The question here is at which thickness of a hydrogen-capped film with (110) faces the minimum direct gap of GeSn (zinc blende) reaches 1.633 eV, within 0.070 eV. Calculations with rev-vdW-DF2 in VASP 6.6.1 are used to answer it. Before these calculations, the structures were relaxed with PBE. Calculations can be run only at the following settings: 4.4, 6.6, 8.8 and 11 Å.

Starting at 6.6 Å, the calculation gives 0.895 eV. The value is below the target. With only one run it is not yet clear which direction raises it, so the next run is at 8.8 Å, which gives 0.487 eV. The result moved away from the target. The next run therefore goes to the other side, at 4.4 Å, and gives 1.587 eV. That is within the accepted range of the target, so the search finishes here.